## The strain along [1-100] under uniaxial stress at which MoS2 (P6_3/mmc) reaches the wanted volume per atom

The question was which strain along [1-100] under uniaxial stress brings the volume per atom of MoS2 (P6_3/mmc) to 17.261 Å³, give or take 0.020 Å³. I answered it with PET-OMat-S+D3(BJ) runs in UPET 0.3.1. The calculations can only be done at -3, -2, -1 and 0 %, so those are the values to pick from.

I started at 0 %. That gave 17.485 Å³. So far the value is too high. Since stretching a crystal usually gives it more volume, the next setting should be −2 %. It gives 17.266 Å³. So −2 % does it, with 17.266 Å³. In total I needed two runs.